# Selecting from films with (010) faces by minimum direct gap

Among 11 films with (010) faces, one with a minimum direct gap of 1.0 eV, within 0.1 eV, is sought. The minimum direct gap is obtained with PBE in GPAW 26.7.0, one candidate per run. Earlier calculations give the mean nearest-neighbour distance for every candidate, as shown in the following table.

| candidate | crystal structure | film | mean nearest-neighbour distance (Å) |
|---|---|---|---|
| Zn4TeSeS2(010) | Cm | 8.1 Å | 2.3649 |
| AlIn4As5(010) | Cm | 4.3 Å | 2.5494 |
| AlAgSeS(010) | Cc | 4.2 Å | 2.3451 |
| Ga2S3(010) | Cc | 9.8 Å | 2.2660 |
| SrMgF4(010) | Cmc2_1 | 7.4 Å | 2.0628 |
| GeSnTeS(010) | Cm | 6.3 Å | 2.6002 |
| Al2AsP(010) | Cm | 4.0 Å | 2.3428 |
| Li4SiGeS6(010) | Cm | 17.7 Å | 2.2470 |
| BaS2(010) | C2/c | 4.8 Å | 2.4327 |
| Al2GaAsP2(010) | Imm2 | 17.6 Å | 2.3915 |
| YTaO4(010) | C2/c | 16.6 Å | 1.9570 |

The candidates are films with (010) faces. For such films with (010) faces, earlier results link a larger mean nearest-neighbour distance with a smaller minimum direct gap in most cases. The choice relies on this link.

The first calculation, for SrMgF4(010), yields a minimum direct gap of 6.3 eV. Since the value is above the target, a crystal with a larger mean nearest-neighbour distance is chosen next. This is AlIn4As5(010) (2.5494 Å), which gives 1.6 eV. The value exceeds the target, so the search moves to a larger mean nearest-neighbour distance. GeSnTeS(010), at 2.6002 Å, gives 0.9 eV. This crystal meets the target, which ends the search.